At which pressure does the density of AlInAs2 (R3m) come to 5.02 g/cm³, within 0.02 g/cm³? This was determined from LDA calculations in VASP. The available settings are limited to 0, 2, 4 and 8 GPa.

The initial run was done at 0 GPa and yields 4.87 g/cm³. The value so far is too low. Since pressure raises the density, the next run uses 2 GPa, which gives 5.01 g/cm³. With this, the tolerance is satisfied and the search was stopped.